# Locating a crystal of a given transverse speed of sound among crystals of space group Amm2 that contain sulfur

The study searches 12 crystals of space group Amm2 that contain sulfur for one with a transverse speed of sound of 3.117 km/s, within 0.070 km/s. We compute the transverse speed of sound for one candidate after another, using PET-MAD-S 1.6 in UPET. The table below lists the mean nearest-neighbour distance of every candidate from earlier calculations.

| candidate | mean nearest-neighbour distance (Å) |
|---|---|
| CdCu2SnSe2S2 | 2.3896 |
| Mg3CdSeS3 | 2.4846 |
| WMoSO3 | 2.0374 |
| Be3CdSeS3 | 2.2108 |
| K5PS4Cl2 | 2.6552 |
| WMoS3O | 2.2037 |
| Zn4TeSeS2 | 2.4042 |
| CdHg3SeS3 | 2.5712 |
| Zn3CdSeS3 | 2.3896 |
| Cu3SbS4 | 2.3036 |
| Zn4TeS3 | 2.3774 |
| CdCu3SeS3 | 2.3029 |

Among crystals of space group Amm2 that contain sulfur, a larger mean nearest-neighbour distance mostly goes with a lower transverse speed of sound, according to earlier results. The search uses this to pick the next candidate.

The first candidate is WMoSO3, and its transverse speed of sound comes out as 3.415 km/s.

Since the value lies above the target, we choose a larger mean nearest-neighbour distance and calculate Be3CdSeS3 (2.2108 Å), which gives 3.117 km/s.

This crystal is the one the search looks for, so it ends here.